# Search among single layers for a target electron affinity

Which of 8 single layers has an electron affinity of 3.6 eV, within 0.1 eV? The electron affinity is calculated with PBE in GPAW, one candidate at a time. Structural relaxation was done in advance, with rVV10. From earlier calculations, the band gap is known for each candidate. The values are:

| candidate | band gap (eV) |
|---|---|
| GeS | 1.7 |
| CrSiTe3 | 0.6 |
| MnCl3 | 0.6 |
| WSe2 | 1.5 |
| WTe2 | 1.0 |
| AlN | 2.9 |
| MoTe2 | 1.0 |
| MoSe2 | 1.4 |

The search is guided by earlier results for single layers, in which a larger band gap mostly came with a smaller electron affinity.

For GeS, the first candidate, the electron affinity is 3.3 eV.

Too low. A crystal with a smaller band gap is chosen, MoSe2 (1.4 eV), and gives 3.9 eV.

The last two results define a straight line that reaches the target at a band gap of about 1.5 eV. The next candidate, WSe2 (1.5 eV), gives 3.6 eV.

The crystal meets the criterion, so no further candidate is needed. Total: three runs.